Using VASP 6.6.1 and r2SCAN+rVV10, we sought the strain along [001] under uniaxial stress at which the volume per atom of Si3Ge3Sn2 (Cm) comes to 24.44 Å³, with a tolerance of 0.02 Å³. The calculations are limited to -0.8, 0, +0.8 and +1.6 %.

A first calculation at 0 % yields 24.38 Å³. +0.8 % is run next, because the value is too low and stretching a crystal usually gives it more volume. It gives 24.48 Å³. The target of 24.44 Å³ falls between the results for 0 % and +0.8 %, two adjacent settings, and neither result is within tolerance. So no setting fits. The closest is +0.8 % (24.48 Å³), and a straight line between the two meets the target at roughly +0.48 %.